## Locating a prescribed volume per atom within a set of crystals of three elements

The question is which of 16 crystals of three elements has a volume per atom of 30.9 Å³, to within 0.5 Å³. Candidates are calculated one after the other with r2SCAN+rVV10 in the unnamed code. For each candidate the mean atomic mass is known in advance, as listed below.

| candidate | mean atomic mass (u) |
|---|---|
| Sc2BC2 (I4/mmm) | 24.95 |
| YIO (P4/nmm) | 77.27 |
| Nb2SnS6 (P-3m1) | 55.21 |
| SnSO4 (Pnma) | 35.79 |
| Ta6AlNi (Pm-3) | 146.42 |
| Al4As3P (Amm2) | 45.46 |
| ScAgS2 (P3m1) | 54.24 |
| ScInO3 (R-3) | 41.55 |
| CrMoS4 (P-6m2) | 46.03 |
| Zn2AsBr (R3m) | 71.40 |
| PbSb2O6 (R3) | 60.75 |
| Sr3SiO (Pnma) | 61.39 |
| MoTeSe (P-6m2) | 100.84 |
| Nb2VNi (Ama2) | 73.86 |
| VCrB4 (Pmma) | 24.36 |
| GeSb2Te4 (R3m) | 118.08 |

For crystals of three elements, those with a higher mean atomic mass have mostly shown a larger volume per atom in earlier results. The choice of the next candidate follows this pattern. The first candidate is Sc2BC2. Its volume per atom comes out as 11.8 Å³. This result is too low. A crystal with a higher mean atomic mass is taken next. This is GeSb2Te4, with a mean atomic mass of 118.08 u, and it gives 31.2 Å³. This crystal meets the target of 30.9 Å³ within the tolerance. Two runs were needed in total.